### Searching crystals that contain oxygen for a target maximum zone-centre phonon frequency without LO shift

Among 11 crystals that contain oxygen, one with a maximum zone-centre phonon frequency without LO shift of 583 cm⁻¹ (tolerance 10 cm⁻¹) is wanted. Candidates are calculated singly with SevenNet-l3i5 in SevenNet.

Earlier calculations give the following values of mean nearest-neighbour distance for the candidates.

| candidate | mean nearest-neighbour distance (Å) |
|---|---|
| CsLaP2O7 (P4/mmm) | 1.9121 |
| Zr2Pb3O7 (I4/mmm) | 2.2229 |
| YIn2BiO6 (P-3m1) | 2.1875 |
| MgGeO3 (Pnma) | 1.9457 |
| MgSb2O6 (C2/m) | 1.9650 |
| MgCdSn2O6 (R3) | 2.0946 |
| Mg4ZrHfO8 (C2/m) | 2.0547 |
| Sr2HfPbO6 (Fm-3m) | 2.2489 |
| Ba3Ti2TaO9 (P4/mmm) | 2.1711 |
| Hf2SiGeO8 (Imm2) | 1.8763 |
| CoNi2WO6 (R3) | 1.9852 |

Previous results for crystals that contain oxygen show mean nearest-neighbour distance and maximum zone-centre phonon frequency without LO shift moving in opposite directions in most cases, with a larger mean nearest-neighbour distance usually paired with a lower maximum zone-centre phonon frequency without LO shift. This guides the selection.

1. The search begins with MgSb2O6, whose maximum zone-centre phonon frequency without LO shift is 744 cm⁻¹.
2. Since the value is too high, we choose MgCdSn2O6, whose mean nearest-neighbour distance is larger at 2.0946 Å. The result is 596 cm⁻¹.
3. That is too high, so a crystal with a larger mean nearest-neighbour distance comes next: Ba3Ti2TaO9, with a mean nearest-neighbour distance of 2.1711 Å. It gives 587 cm⁻¹.

This crystal meets the target of 583 cm⁻¹ within tolerance, so the search stops.